The pressure is sought at which GaTe (P6_3/mmc) has a lattice parameter c of 15.77 Å, within 0.05 Å, using calculations with LDA in SIESTA 5.4.2. No settings other than 0, 2, 4, 6 and 8 GPa were accessible to the calculations.

The initial run at 0 GPa yields 16.48 Å.

Since pressure usually shortens the lattice parameters and the present value is too high, 4 GPa is the natural next setting. It yields 15.77 Å.

The result meets the target of 15.77 Å within the tolerance, so the search stops here.